**The hunt for a set estimated Vickers hardness among crystals that contain silicon**

Which of 12 crystals that contain silicon has an estimated Vickers hardness of 7.36 GPa, within 0.10 GPa? Calculations with PBEsol in VASP, one candidate at a time, can find out.

Each candidate's formation energy has been calculated before, and the values are listed below.

```
candidate        formation energy (eV/atom)
SiSn (P6_3mc)                        0.1458
Si5GeSn2 (Amm2)                      0.0888
Si9Sn (I-4)                          0.0382
Si7Sn (P-43m)                        0.0780
Si3GeSn2 (Imm2)                      0.1188
Si5Ge2Sn (Amm2)                      0.0694
Si3Sn (Fmm2)                         0.1917
SiSn (R-3m)                          0.2218
Si2Sn (P3m1)                         0.1340
Si5Ge3 (P-4m2)                       0.0117
Si3Ge3N8 (C2)                       −0.6681
InSiP (R3m)                         −0.0848
```

Earlier results for crystals that contain silicon show that those with a higher formation energy mostly have a lower estimated Vickers hardness, which helps guide the choice. A calculation for Si3Sn opens the search and yields 5.41 GPa. To bring the value up, a crystal with a lower formation energy is chosen: Si5Ge2Sn, at 0.0694 eV/atom. It gives 7.30 GPa. The search stops at Si5Ge2Sn, whose value of 7.30 GPa meets the target.